Target: a maximum zone-centre phonon frequency without LO shift of 122.53 cm⁻¹ within 30.00 cm⁻¹, among 9 crystals that contain lutetium. Each candidate is calculated in turn with PBEsol in VASP. The table gives the mean atomic mass, already known, for every candidate.

| candidate | structure | mean atomic mass (u) |
|---|---|---|
| LuCo2 | cubic Laves | 97.6 |
| LuYSi2O7 | C2 | 39.3 |
| Lu2ScInN4 | I-4m2 | 70.7 |
| LuGa2InO6 | P-3m1 | 52.5 |
| LuTaGe2O6 | Fm-3m | 59.7 |
| LuYZnOs | F-43m | 129.9 |
| LuBi | rock salt | 192.0 |
| LuYCuOs | F-43m | 129.4 |
| LuCu2Si2 | I4/mmm | 71.6 |

For crystals that contain lutetium, earlier results link a higher mean atomic mass mostly to a lower maximum zone-centre phonon frequency without LO shift. The search uses this to choose candidates.

The search starts with Lu2ScInN4, whose maximum zone-centre phonon frequency without LO shift comes out as 499.40 cm⁻¹. This is too high, so a crystal with a higher mean atomic mass comes next: LuYCuOs, with 129.4 u. It gives 184.30 cm⁻¹. A straight line through the last two results puts the target at a mean atomic mass of about 140.9 u. Of those left, LuYZnOs comes nearest (129.9 u) and gives 185.79 cm⁻¹. The result for LuYZnOs goes the wrong way, showing that mean atomic mass is not all that counts. The search continues. To bring the value down, LuBi with a higher mean atomic mass (192.0 u) is calculated next: 119.28 cm⁻¹. With the result inside the tolerance of the target, this crystal is the one sought. The search took four runs.